## Selection among crystals of three elements by maximum zone-centre phonon frequency without LO shift

Which of 9 crystals of three elements has a maximum zone-centre phonon frequency without LO shift of 330 cm⁻¹, within 20 cm⁻¹, is determined by calculating the maximum zone-centre phonon frequency without LO shift of one candidate at a time with PBE in CP2K 2026.2.

For each candidate, the volume per atom from earlier calculations is given in the following table.

```
candidate,structure,volume per atom (Å³)
SiSnC2,P-4m2,13.3
GeSnSe4,Cmmm,27.0
Zn2SeS,P3m1,22.0
TiTaC2,P4/mmm,10.7
VNiSi,half-Heusler,13.7
Al2GaSb3,I-4m2,30.4
Ge2TeS,Pm,26.2
Sc2AlN3,I4/mmm,10.6
Ca2InAg,Amm2,29.2
```

For crystals of three elements, earlier results indicate that the maximum zone-centre phonon frequency without LO shift is mostly lower where the volume per atom is larger. This trend is used to select the next candidate.

1. The first calculation, for Ca2InAg, gives 172 cm⁻¹.
2. The result is too low. The next candidate therefore has a smaller volume per atom: Zn2SeS, at 22.0 Å³, which gives 287 cm⁻¹.
3. As the result lies below the target, VNiSi is chosen next for its smaller volume per atom of 13.7 Å³. It yields 326 cm⁻¹.

This meets the target within the tolerance, and the crystal sought is thus identified.